## Finding the pressure that gives CaCuO2 (P4/mmm) a target Drude plasma energy

This workflow looks for the pressure that brings the Drude plasma energy of CaCuO2 (P4/mmm) to 4.424 eV, with a tolerance of 0.010 eV. The calculations use PBEsol in VASP. Runs are available only at the following settings: 0, 5, 10 and 20 GPa.

The search starts at 0 GPa, where the result is 4.336 eV. The first run used the setting at one end of the available range, and its result was too low. Only settings on one side of it remain, so the next run uses 5 GPa, which gives 4.423 eV. This result is within the tolerance, so the search ends here.